Calculations with PBEsol in VASP are used to find out which pressure brings the density of TiV3O8 (P2/m) to 4.916 g/cm³, to within 0.010 g/cm³. Calculations can only be carried out at the following settings: 0, 5, 10 and 15 GPa.

The first run, at 0 GPa, gives 4.620 g/cm³. The current result is too low. From physics it is known that pressure raises the density. Following this, the next run used 10 GPa and gave 4.799 g/cm³.

A straight line through the last two runs reaches the target at about 16.5 GPa. The nearest setting available is 15 GPa, which gives 4.913 g/cm³. Since this lies within the tolerance, no further runs are needed.